The pressure at which CoSi2 (fluorite) reaches a given volume per atom

Using r2SCAN in the unnamed plane-wave code, we look for the pressure that gives CoSi2 (fluorite) a volume per atom of 12.309 Å³, within 0.030 Å³. For this question the available settings are 0, 3, 6 and 12 GPa, and the answer must be drawn from among them.

We begin at 0 GPa and obtain 12.512 Å³.

It helps here to recall that pressure lowers the volume per atom. The value obtained so far is too high, so the next run uses 3 GPa, on the side this indicates, and yields 12.329 Å³. The result meets the target of 12.309 Å³ within the tolerance, which ends the search after two runs.